Among 11 crystals that contain yttrium, we seek one whose volume per atom is 23.54 Å³, to within 0.70 Å³. Runs in the unnamed plane-wave code with r2SCAN give the volume per atom candidate by candidate.

For every candidate, the mean atomic mass is known in advance:

| candidate | structure | mean atomic mass (u) |
|---|---|---|
| YAl2N3 | P2_1/m | 31 |
| Y2ScGaN4 | R3m | 44 |
| LuYGa2O6 | Imm2 | 50 |
| YCd4PO4 | P4/mmm | 63 |
| CaY6Ag | P-6m2 | 85 |
| YNi2Ge2 | I4/mmm | 70 |
| Y6O | P-31m | 78 |
| YV2AlO8 | I-4 | 29 |
| LaYSc2O6 | P4/mmm | 41 |
| YCuSO | P4/nmm | 50 |
| La2Y2Sc2O9 | P3m1 | 46 |

Earlier results on crystals that contain yttrium guide the selection. Where the mean atomic mass is higher, the volume per atom is mostly larger as well.

1. The candidate LuYGa2O6 goes first and gives 10.92 Å³.
2. The result falls short of the target. We move to a higher mean atomic mass and pick CaY6Ag (85 u), which gives 31.24 Å³.
3. From a straight line through the last two points, the target falls at a mean atomic mass of about 72 u. We take YNi2Ge2 (70 u), the nearest one left, and get 15.90 Å³.
4. A linear estimate points to a mean atomic mass of roughly 77 u. The closest remaining candidate is Y6O, with 78 u. It yields 27.88 Å³.

No candidate is left to try in the range that matters. The rule guiding the search, together with the results so far, puts the mean atomic mass of the wanted crystal between 70 u and 78 u. The closest value so far is 27.88 Å³, for Y6O. The search ends here.